## Selection of crystals that contain magnesium by band gap

The search seeks, among 14 crystals that contain magnesium, one with a band gap of 2.415 eV to within 0.100 eV, calculating each candidate in turn with PBE in CP2K 2026.2. The formation energy of each candidate, known from earlier calculations, is listed below.

| candidate | structure | formation energy (eV/atom) |
|---|---|---|
| MgPt | CsCl type | -0.7437 |
| CaMg2HgO4 | R3m | -2.0180 |
| Mg2PbSe2S | P-3m1 | -0.9948 |
| Sr2MgNb2PbO9 | P-3m1 | -2.6233 |
| MgZnW2O8 | P2 | -2.2300 |
| Mg4SiSnO8 | C2/m | -2.3512 |
| Mg2ZnO3 | C2/c | -2.1611 |
| MgSiP2 | I-42d | -0.4443 |
| MgCdTeSe | P4/mmm | -0.6446 |
| MgSi2GeP4 | I-4 | -0.1668 |
| Mg4CuAu3Sn4 | P-43m | -0.3201 |
| BaMgTi2O6 | R3m | -2.8465 |
| Mg4HfSiO8 | C2/m | -2.7801 |
| MgRhAs2 | R3m | -0.0712 |

In earlier results for crystals that contain magnesium, those with a higher formation energy mostly showed a smaller band gap. Candidates are chosen with this in mind.

For MgPt, the first candidate, the band gap comes out as 0.000 eV.

Since the value is too low, Sr2MgNb2PbO9 follows, with its lower formation energy of -2.6233 eV/atom. The result is 2.908 eV.

From the last two results, a linear estimate gives a formation energy of about -2.3046 eV/atom. The closest candidate left is Mg4SiSnO8 (-2.3512 eV/atom), which gives 2.715 eV.

A straight line through the last two results puts the target at a formation energy of about -1.9282 eV/atom. Of those left, CaMg2HgO4 comes nearest (-2.0180 eV/atom) and gives 1.216 eV.

The last two results, joined by a straight line, point to a formation energy near -2.2845 eV/atom. Among those left, MgZnW2O8 at -2.2300 eV/atom is closest, and it gives 3.057 eV.

From the last two results, a linear estimate gives a formation energy of about -2.1561 eV/atom. The closest candidate left is Mg2ZnO3 (-2.1611 eV/atom), which gives 2.369 eV.

This crystal is therefore the one sought, and the search ends.